Target: a mean nearest-neighbour distance of 1.88 Å for Si3GeO8 (P2/m), within 0.01 Å. Parameter: share of Si replaced by Sn. Method: PBEsol in the unnamed plane-wave code. Runs are limited to 0, 33.3, 66.7 and 100 %.

A first calculation at 0 % yields 1.79 Å. Starting from an end setting gave a result that is too low. The search therefore proceeds in the one direction left open, to 66.7 %, where the result is 1.88 Å. This is within the tolerance, and the search ends.